At what biaxial strain in its plane does the minimum direct gap of Sn2Pb2I7Br (single layer) reach 3.128 eV, to within 0.010 eV? We answer this with calculations using HSE06 in VASP. We did not relax the structures with the same method: that step had already been done with PBE. We can carry out runs at 0, +1, +2 and +4 % and at no other settings.

The first run, at +1 %, gives 3.201 eV.

Too high, then. One point says nothing about direction, so we add a run at +2 % and obtain 3.131 eV.

The search is finished, since this value is close enough to 3.128 eV. It took two runs.